Screening crystals with the wurtzite structure for a target band gap

Aim: among 10 crystals with the wurtzite structure, find one with a band gap of 2.550 eV, within 0.100 eV. Candidates are calculated one by one with LAK in VASP. Before these calculations, each structure was relaxed with PBEsol. The table gives the known mean atomic mass of each candidate.

| candidate | mean atomic mass (u) |
|---|---|
| TaAs | 128 |
| MgO | 20 |
| HgTe | 164 |
| SiGe | 50 |
| SiC | 20 |
| ZnTe | 96 |
| BeTe | 68 |
| ZnS | 49 |
| ZnSe | 72 |
| TaP | 106 |

Earlier results for crystals with the wurtzite structure show that a higher mean atomic mass mostly goes with a smaller band gap. This guides the choice of the next candidate.

The first candidate, ZnS, gives 3.399 eV. Since the value is above the target, BeTe follows, with its higher mean atomic mass of 68 u. It gives 2.600 eV. BeTe meets the target with 2.600 eV, after two runs.